# Picking a crystal by its electron affinity from single layers

To find which of 13 single layers has an electron affinity of 2.52 eV, within 0.10 eV, we run revTPSS calculations in VASP on one candidate at a time. The crystal structures were relaxed beforehand with another method, r2SCAN. We start from the band gap values of the candidates, which come from earlier calculations:

```
candidate    band gap (eV)
Zr4TeSe3S4           0.386
Al2TeSe              2.064
AlTe                 2.037
Zn3CoBr8             1.225
Hf2SeS3              1.028
AlSe                 2.201
CaMg4ZnCl12          5.180
YCl3                 5.284
Zn3CdBr8             3.727
CaMg2Cl6             5.844
FeCl3                0.959
ZrSeS                0.723
Sc4Te3Se3            0.573
```

Earlier results for single layers show that those with a larger band gap mostly have a smaller electron affinity. We use this to guide the choice. Starting with AlSe, we get an electron affinity of 3.19 eV. Since the value is too high, the next candidate has a larger band gap: Zn3CdBr8 with 3.727 eV, giving 3.44 eV. This is a step in the wrong direction: Zn3CdBr8 breaks the rule of thumb. More than band gap matters here, and we keep looking. To come down, we choose CaMg4ZnCl12, whose band gap is larger, at 5.180 eV. Its result is 2.97 eV. The result is above the target, so we move to a larger band gap. The crystal CaMg2Cl6, at 5.844 eV, gives 2.48 eV. That is close enough to the target of 2.52 eV, so this crystal is the answer.